## Selection of a crystal with a given maximum zone-centre phonon frequency without LO shift from crystals of space group P4/mmm

It is to be determined which of 11 crystals of space group P4/mmm reaches a maximum zone-centre phonon frequency without LO shift of 208 cm⁻¹, with a tolerance of 20 cm⁻¹. The calculations are run one candidate at a time in VASP 6.6.1, with r2SCAN. Values of volume per atom, known for each candidate from previous calculations, are summarised in the following table.

| candidate | volume per atom (Å³) |
|---|---|
| ZrHfC2 | 12.757 |
| TiAlCu2 | 13.559 |
| RuW | 14.799 |
| La2CuAg | 25.864 |
| Li2BrCl | 18.650 |
| SbSe3 | 24.261 |
| MgCdTe2 | 27.363 |
| ZrTiN2 | 10.952 |
| In2Co | 19.224 |
| InH2F | 15.092 |
| CsMg4P3 | 25.171 |

The candidates were chosen with the help of a trend seen in earlier results for crystals of space group P4/mmm: where the volume per atom is larger, the maximum zone-centre phonon frequency without LO shift is mostly lower.

The search is started with TiAlCu2. Its maximum zone-centre phonon frequency without LO shift is found to be 292 cm⁻¹. The result is above the target. RuW, whose volume per atom is larger (14.799 Å³), is calculated next, and 210 cm⁻¹ is obtained. Since the result lies within the tolerance of the target, the search among the crystals is ended here, after two runs.